**Target lattice parameter a for SnBi2Te4 (I-4m2): search over pressure**

For SnBi2Te4 (I-4m2), we look for the pressure at which the lattice parameter a equals 6.30 Å to within 0.01 Å. Each run uses PBE in VASP 6.6.1. Only the settings 0, 1, 2, 3 and 4 GPa can be computed, and the search is restricted to them.

The first run, at 4 GPa, gives 6.16 Å. The current result is too low, and pressure usually shortens the lattice parameters. The search accordingly continues with 3 GPa and obtains 6.20 Å. The value moved toward the target without reaching it. At 2 GPa, further on, the result is 6.24 Å.

The change was in the right direction but too small. The next run, at 1 GPa, yields 6.28 Å. Since the last step fell short, we go on to 0 GPa, which returns 6.33 Å. The search ends without a match. Settings 0 GPa and 1 GPa are neighbours, and their results enclose 6.30 Å, yet both fall outside the tolerance. Closest is 1 GPa at 6.28 Å. Linear interpolation puts the target near 0.6 GPa.

All runs so far are collected below in the order they were carried out.

| pressure (GPa) | a (Å) |
|---|---|
| 4 | 6.16 |
| 3 | 6.20 |
| 2 | 6.24 |
| 1 | 6.28 |
| 0 | 6.33 |